### The pressure required for a target volume per atom of Cu2PbPN (P4/mmm)

For Cu2PbPN (P4/mmm), the pressure is sought at which the volume per atom comes to 15.4 Å³ within 0.1 Å³. The runs use WC in SIESTA. Calculations are available only at the following settings: 0, 2, 4 and 6 GPa.

A first run is made at 0 GPa. It gives 15.7 Å³. The value so far is too high. Since pressure lowers the volume per atom, the next run uses 4 GPa, which gives 15.1 Å³. A straight line through the two latest runs gives about 2.0 GPa. Rounded to the nearest setting, 2 GPa, the run yields 15.4 Å³. With this value inside the tolerance, the search is complete after three runs.